At which strain along [010] under uniaxial stress does the volume per atom of Si2GeN4 (Pm) reach 10.960 Å³, within 0.010 Å³? Calculations with PET-OMAD-S in UPET answer this. At settings other than -2, -1, 0, +1 and +2 %, no runs can be done.

The search begins at 0 %, with a result of 11.095 Å³. It is known that stretching a crystal usually gives it more volume. With the current value too high, that points to −2 %, and the run there gives 10.960 Å³. The target of 10.960 Å³ is met within the tolerance, and the search is complete after two runs.